Among 10 crystals that contain strontium, we looked for one with a maximum zone-centre phonon frequency without LO shift of 152.9 cm⁻¹, within 30.0 cm⁻¹. The maximum zone-centre phonon frequency without LO shift was calculated with PBEsol in VASP, candidate by candidate. The volume per atom of every candidate was already known from earlier calculations. Here they are.

| candidate | volume per atom (Å³) |
|---|---|
| Sr4SnPbO8 (C2/m) | 15.45 |
| SrTi2SnO6 (Fm-3m) | 11.85 |
| Sr2TaGaO6 (Fm-3m) | 12.27 |
| SrCaPI (P4/mmm) | 29.99 |
| BaSrAsI (R3m) | 37.64 |
| SrPd2P2 (I4/mmm) | 17.16 |
| SrAlSnH (P3m1) | 21.52 |
| Sr2SbCl (P3m1) | 38.53 |
| SrCa2S3 (P-3m1) | 23.80 |
| Sr6ZrO8 (Fm-3m) | 17.14 |

For crystals that contain strontium, earlier data linked volume per atom and maximum zone-centre phonon frequency without LO shift. A larger volume per atom mostly came with a lower maximum zone-centre phonon frequency without LO shift. That guided which candidate we tried.

First came Sr4SnPbO8. Its maximum zone-centre phonon frequency without LO shift was 676.0 cm⁻¹. Too high. The next candidate needed a larger volume per atom. SrCa2S3 had 23.80 Å³ and gave 307.3 cm⁻¹. Fitting a straight line to the last two results gave a volume per atom of about 27.30 Å³. The next run was on SrCaPI, with 29.99 Å³. The value was 207.3 cm⁻¹. The result was above the target. We chose BaSrAsI, whose volume per atom was larger at 37.64 Å³. It gave 146.1 cm⁻¹. This crystal met the target of 152.9 cm⁻¹. The search ended.